There are 12 crystals that contain bismuth to choose from. We look for one with a band gap of 2.33 eV, within 0.20 eV, calculating one candidate at a time with HSEsol in the unnamed plane-wave code. The crystal structures had been relaxed beforehand with a different method, PBEsol.

The following table gives the known mean atomic mass of each candidate.

| candidate | mean atomic mass (u) |
|---|---|
| AlBiO3 (R3c) | 57 |
| InBiF4 (Cmmm) | 67 |
| SrBiSbO6 (P312) | 57 |
| NbBiO4 (Cmmm) | 61 |
| SrBi2O6 (P-31m) | 67 |
| LaBi (rock salt) | 174 |
| Ga4In4Bi3SbAs4 (R3m) | 112 |
| InBi2N3 (P-3m1) | 96 |
| ScAl2BiO6 (R3) | 40 |
| KBiF4 (Cmmm) | 54 |
| NbBiO4 (P-4m2) | 61 |
| Ga4In4BiSb3As4 (R3m) | 101 |

Among crystals that contain bismuth, a higher mean atomic mass has in earlier results mostly gone together with a smaller band gap. The search draws on this tendency.

1. For InBiF4, the first candidate, the calculation yields 2.03 eV.
2. Too low a result points to a crystal with a lower mean atomic mass. The choice is NbBiO4 (Cmmm), with 61 u. It yields 2.34 eV.

The tolerance is satisfied. The search ends with this crystal.